### Searching films with (11-20) faces that contain carbon for a crystal with a wanted work function

Among 14 films with (11-20) faces that contain carbon, we look for a work function of 3.2 eV, allowing 0.1 eV. Candidates are calculated one after another with PBEsol in GPAW 26.7.0. We start from the mean nearest-neighbour distance of the candidates, as found in earlier calculations.

| candidate | crystal structure | film | mean nearest-neighbour distance (Å) |
|---|---|---|---|
| Nb2CN(11-20) | P3m1 | 4.9 Å | 1.99 |
| Si2GeSnC2(11-20) | P3m1 | 7.0 Å | 1.98 |
| ZrSiC2(11-20) | P3m1 | 4.9 Å | 1.95 |
| TaNbC2(11-20) | P-6m2 | 7.6 Å | 2.13 |
| Si2PbC3(11-20) | P3m1 | 4.9 Å | 1.85 |
| HfWC(11-20) | P3m1 | 7.7 Å | 2.10 |
| KAgMo2C2(11-20) | P-6m2 | 4.7 Å | 2.23 |
| Si3C(11-20) | R3m | 5.0 Å | 1.98 |
| Ga13C2(11-20) | R-3m | 7.6 Å | 2.19 |
| Ta2C(11-20) | CdI2 type | 4.6 Å | 2.10 |
| TiNbC2(11-20) | R-3m | 4.6 Å | 2.13 |
| SiC2(11-20) | P-3m1 | 8.7 Å | 1.61 |
| TaSi2C3(11-20) | P3m1 | 8.5 Å | 1.80 |
| TiMoC2(11-20) | R-3m | 4.5 Å | 2.08 |

We are guided by a trend from earlier results for films with (11-20) faces that contain carbon: a larger mean nearest-neighbour distance mostly comes with a smaller work function. Our first calculation, for TaSi2C3(11-20), yields 4.4 eV. The value is above the target. The next candidate should have a larger mean nearest-neighbour distance. TaNbC2(11-20) has 2.13 Å, and it gives 3.9 eV. The result is above the target. Next is KAgMo2C2(11-20), with a larger mean nearest-neighbour distance of 2.23 Å, giving 3.2 eV. With this result the crystal meets the target of 3.2 eV, and we stop after three runs.